# Search of crystals that contain zirconium for a crystal of given formation energy

Question: which of 13 crystals that contain zirconium reaches a formation energy of -0.4703 eV/atom, within 0.1000 eV/atom? I compute candidates one by one using PBEsol in VASP 6.6.1.

For each candidate, the mean nearest-neighbour distance is already known from earlier calculations:

```json
[
  {"candidate": "CaZrTiPbO6 (Amm2)", "mean nearest-neighbour distance (Å)": 2.03},
  {"candidate": "ZrHf2TiSi4 (Pmmm)", "mean nearest-neighbour distance (Å)": 2.69},
  {"candidate": "Zr2AlN (R-3m)", "mean nearest-neighbour distance (Å)": 2.43},
  {"candidate": "ZrTiVSi3 (Amm2)", "mean nearest-neighbour distance (Å)": 2.61},
  {"candidate": "ZrHfTiNbO8 (Pmmm)", "mean nearest-neighbour distance (Å)": 2.03},
  {"candidate": "Zr3CoPd2Ge3 (Amm2)", "mean nearest-neighbour distance (Å)": 2.55},
  {"candidate": "ZrV2 (cubic Laves)", "mean nearest-neighbour distance (Å)": 2.71},
  {"candidate": "BaZrO3 (Imma)", "mean nearest-neighbour distance (Å)": 2.27},
  {"candidate": "ZrHfTa2Si4 (Pmmm)", "mean nearest-neighbour distance (Å)": 2.62},
  {"candidate": "LaZrHf2 (Pmm2)", "mean nearest-neighbour distance (Å)": 3.09},
  {"candidate": "ZrO2 (Pca2_1)", "mean nearest-neighbour distance (Å)": 2.07},
  {"candidate": "Zr3Ta4C7 (R3m)", "mean nearest-neighbour distance (Å)": 2.25},
  {"candidate": "ZrCo2Si2 (I4/mmm)", "mean nearest-neighbour distance (Å)": 2.35}
]
```

Earlier results for crystals that contain zirconium show that those with a larger mean nearest-neighbour distance mostly have a higher formation energy. I use this to guide the choice.

The first candidate is Zr3CoPd2Ge3, and its formation energy comes out as -0.8646 eV/atom. Below the target, so the next candidate should have a larger mean nearest-neighbour distance. ZrHfTa2Si4, at 2.62 Å, gives -0.4268 eV/atom. This is the crystal I was looking for, so the search ends here.